## Screening crystals of four elements by density

We search 11 crystals of four elements for a density of 11.009 g/cm³, within 0.300 g/cm³, calculating one candidate at a time with PET-OMat-S in UPET. The mean atomic mass is known for all candidates. The table collects it.

```
candidate   structure  mean atomic mass (u)
Li2ZrWO6           R3                    38
LiCoPO4           R-3                    23
Pd2Pt2SiGe      P-6m2                   117
GaInSbN        P4/mmm                    80
NaLaSn2S6      P4/mmm                    59
MnCr3GaIn        P4mm                    66
TiSnPb2O6        Pmm2                    68
CoCu5AgPt        Pmm2                    85
TiNbSi3Ge        C222                    50
TiTaNbN3        P-62m                    61
Ti4AlCoN2       P-6m2                    38
```

For crystals of four elements, earlier results link a higher mean atomic mass to a higher density in most cases. We let this steer the search.

We begin the search with Li2ZrWO6 and obtain 5.754 g/cm³. We need a higher value, so we choose CoCu5AgPt, with a higher mean atomic mass of 85 u. Its result is 10.855 g/cm³. This is the crystal we are looking for, so the search stops here.